I ran PBEsol in the unnamed plane-wave code to find the biaxial strain in the (0001) plane at which TiB2 (P6/mmm) reaches a mean nearest-neighbour distance of 1.8847 Å. The tolerance was 0.0030 Å. The settings available to me are -4.5, -3, -1.5 and 0 %, and nothing in between.

Starting at 0 %, I got 1.9482 Å.

Right now the value is too high. Since stretching a crystal usually moves its atoms apart, I moved to -1.5 %. The value there is 1.9269 Å.

Drawing a straight line through the last two points puts the target near -4.5 %. The nearest setting I can use is -4.5 %. It gives 1.8849 Å.

That is close enough to the target of 1.8847 Å, and I stopped there.